The question is which of 12 crystals that contain barium has a maximum zone-centre phonon frequency without LO shift of 910.7 cm⁻¹, within 70.0 cm⁻¹. I calculated candidates one at a time using PBEsol in the unnamed plane-wave code.

From earlier calculations I have the mean nearest-neighbour distance for every candidate:

```
candidate      structure  mean nearest-neighbour distance (Å)
Ba2Na4SrCaBi4       C2/m                                3.208
BaMgC4              Cmmm                                1.690
BaMgGa3            I-4m2                                2.812
Ba2CoCu2Se2O2     I4/mmm                                2.350
Ba2ZrHfO6          Fm-3m                                2.253
BaSrHfPbO6      P4_2/mmc                                2.244
BaB2H2             P-3m1                                1.450
BaPt4Si4            I4/m                                2.499
BaCaHf2O6             Pm                                2.145
BaSrO4              Cmmm                                1.851
BaPtSi3             I4mm                                2.623
BaHfAl2O6            R32                                1.989
```

Earlier results for crystals that contain barium show that those with a larger mean nearest-neighbour distance mostly have a lower maximum zone-centre phonon frequency without LO shift. I used this to guide the choice. For Ba2Na4SrCaBi4, the first one I calculated, the maximum zone-centre phonon frequency without LO shift is 213.9 cm⁻¹. Too low. I moved to BaPtSi3, whose mean nearest-neighbour distance is smaller at 2.623 Å, and got 351.7 cm⁻¹. Since the result is below the target, I picked BaSrHfPbO6, with a smaller mean nearest-neighbour distance of 2.244 Å. Its result is 778.6 cm⁻¹. A straight line through the last two results puts the target at a mean nearest-neighbour distance of about 2.127 Å. The nearest candidate left is BaCaHf2O6 (2.145 Å), and it gives 807.4 cm⁻¹. That is too low, so next is a crystal with a smaller mean nearest-neighbour distance: BaHfAl2O6, with 1.989 Å. It gives 750.7 cm⁻¹. BaHfAl2O6 did not follow the rule of thumb and moved away from the target, so mean nearest-neighbour distance alone does not decide it. The search goes on. To bring the value up I chose BaSrO4, with a smaller mean nearest-neighbour distance (1.851 Å). It gives 929.9 cm⁻¹. That is close enough to 910.7 cm⁻¹, so the search ends with this crystal.